# A wanted band gap among crystals that contain aluminium

We calculate the band gap of 10 crystals that contain aluminium one after another, with LDA in SIESTA 5.4.2, until one lands within 0.10 eV of 4.33 eV. The geometries are those relaxed beforehand with PBE.

The mean atomic mass of every candidate is already known:

```json
[
  {"candidate": "ScAl3N4", "structure": "Cm", "mean atomic mass (u)": 23},
  {"candidate": "Al2GaInO6", "structure": "Cm", "mean atomic mass (u)": 33},
  {"candidate": "Mn2AlC2", "structure": "Cmmm", "mean atomic mass (u)": 32},
  {"candidate": "ScAlIn2N4", "structure": "Pm", "mean atomic mass (u)": 45},
  {"candidate": "AlCuS2", "structure": "R3m", "mean atomic mass (u)": 39},
  {"candidate": "Sr4TaNbAl2O12", "structure": "I4/mmm", "mean atomic mass (u)": 44},
  {"candidate": "Al4SiO8", "structure": "C2/m", "mean atomic mass (u)": 20},
  {"candidate": "Al6AsPN4", "structure": "Cm", "mean atomic mass (u)": 27},
  {"candidate": "AlInP2", "structure": "P-4m2", "mean atomic mass (u)": 51},
  {"candidate": "Al5W3", "structure": "P4/mmm", "mean atomic mass (u)": 86}
]
```

Among crystals that contain aluminium, earlier results show that a higher mean atomic mass mostly goes with a smaller band gap. This guides the choice.

The first candidate is Sr4TaNbAl2O12, with a band gap of 0.67 eV.

The result falls short of the target. We move to a lower mean atomic mass and pick Al4SiO8 (20 u), which gives 4.38 eV.

This crystal meets the target of 4.33 eV. The search ends after two runs.